For Ba2ZrTiO6 (P4/mmm), the biaxial strain in the (110) plane is sought at which the mean nearest-neighbour distance equals 2.160 Å to within 0.002 Å. The calculations employ r2SCAN and were run in VASP 6.6.1. It should be noted that results can be obtained only at -2, -1, 0, +1 and +2 %.

The initial run was made at 0 % and produced 2.187 Å. Because stretching a crystal usually moves its atoms apart, a value that is too high indicates which side of the range to pursue. The run at -2 % was chosen on that basis and yields 2.159 Å. This lies within the tolerance of the target, and the search is concluded after two runs. An interpolation between the runs indicates that a value of exactly 2.160 Å corresponds to roughly -1.93 %.